The question was at which biaxial strain in the (001) plane the band gap of Al2GaAs3 (I-4m2) came to 1.65 eV, within 0.02 eV. This was answered by HSE06@PBE calculations in GPAW. Geometry: relaxed with PBE prior to the calculations recorded here. The runs were limited to -2, -1, 0, +1 and +2 %. No other settings were possible.

The series began at −1 %, with a result of 1.89 eV. Since the value was too high and one run gave no direction, the next run was placed at 0 %. Result: 1.81 eV. The last two results, joined by a straight line, put the target near +2.0 %. The next run was at +2 %, the closest available, and gave 1.48 eV. From a straight line through the last two points, the target lay at about +1.0 %. At +1 %, the nearest available setting, the result was 1.64 eV. That met the target within the tolerance. The search was closed after four runs.